For Ga2In4As5P (P3m1), we searched for the pressure yielding a lattice parameter c of 20.00 Å within 0.02 Å, with each run calculated at the LDA level in CP2K 2026.2. Runs can be carried out only at 0, 1.5, 3 and 4.5 GPa, with no intermediate settings.

A first calculation at 0 GPa gives a value of 20.40 Å. It is known that pressure usually shortens the lattice parameters. As the value reached so far is too high, the search moves to the side this points to, where 3 GPa gives 20.14 Å. A straight line through the last two runs reaches the target at about 4.6 GPa. The nearest available setting is 4.5 GPa, which gives 20.01 Å. This value is within the tolerance, so the search ends after three runs.